**Finding the biaxial strain in the (0001) plane that gives ZnS (R3m) a chosen volume per atom**

For ZnS (R3m), we searched for the biaxial strain in the (0001) plane at which the volume per atom equals 19.870 Å³ to within 0.020 Å³, using PET-MAD-S 1.6 as implemented in UPET 0.3.1. Only the settings 0, +0.5, +1 and +1.5 % are accessible in these calculations.

The search begins at 0 %, with a result of 19.594 Å³. At this point the value is too low. It is known that stretching a crystal usually gives it more volume. Following this, we chose +1 %, which gives 19.861 Å³. This value is close enough to the target of 19.870 Å³, and no further runs are needed.